Which of 9 crystals of space group Imma that contain oxygen reaches a shear modulus of 48.7 GPa, within 2.0 GPa? We answer by computing candidates in turn with SevenNet-0 in SevenNet.

Previous calculations provide the mean nearest-neighbour distance for all candidates. The table below collects them.

```
candidate   mean nearest-neighbour distance (Å)
Ba2ZrHfSO5                               2.2987
SrPbO3                                   2.2633
AlInO3                                   1.9616
YAlO3                                    1.9780
TiMnZnO4                                 2.0074
MgAl2O4                                  1.8601
MgZnSnO4                                 2.0469
MgZnGeO4                                 1.8904
LaAlO3                                   2.0300
```

Previous results on crystals of space group Imma that contain oxygen indicate that the shear modulus is mostly lower where the mean nearest-neighbour distance is larger. The search relies on this trend. The first candidate is MgZnGeO4. Its shear modulus comes out as 73.9 GPa. This exceeds the target. The next candidate has a larger mean nearest-neighbour distance. We choose MgZnSnO4, with 2.0469 Å, which yields 48.8 GPa. It matches 48.7 GPa within the tolerance. The search ends after two runs.